At which biaxial strain in the (0001) plane the density of ZnCoTeO (R3m) comes to 6.443 g/cm³, within 0.005 g/cm³, is settled here by calculations with PBE in CP2K 2026.2. Within this work, runs are possible at -0.5, 0, +0.5 and +1 % and at no other settings.

With 0 % as the first setting, the result is 6.472 g/cm³.

It is known that stretching a crystal usually lowers its density. With the present value too high, the next run therefore uses +0.5 %, which yields 6.441 g/cm³. Here the tolerance is met, and the search stops after two runs in total.